The aim is to find, among 12 crystals of space group R-3m, one whose longitudinal speed of sound comes to 6.053 km/s, within 0.200 km/s. I ran r2SCAN in the unnamed plane-wave code for one candidate at a time.

Each candidate's volume per atom is known from earlier calculations and is given in the following table.

| candidate | volume per atom (Å³) |
|---|---|
| GePb4Te5 | 33.2 |
| Sc3GaN4 | 10.9 |
| Ti3AlN4 | 9.2 |
| Sc3AlN4 | 10.6 |
| Ti3Co4Pt | 12.6 |
| Nb2Mo3 | 16.5 |
| AlPd | 14.6 |
| CsCrS2 | 23.1 |
| ZrTaGe2 | 19.1 |
| MgSn2As2 | 24.1 |
| Ti2Ni3S2 | 13.4 |
| Sc3InN4 | 11.7 |

I chose candidates using a trend from earlier results for crystals of space group R-3m. Within this group, a larger volume per atom is mostly accompanied by a lower longitudinal speed of sound. The first candidate was CsCrS2. Its longitudinal speed of sound came out as 4.866 km/s. Too low. I picked ZrTaGe2 next, with a smaller volume per atom of 19.1 Å³, and obtained 4.995 km/s. The value lies below the target, so I went on to Nb2Mo3, whose volume per atom is smaller (16.5 Å³). It gave 6.056 km/s. Since this result is within the tolerance, I stopped here. This is the crystal the search was for.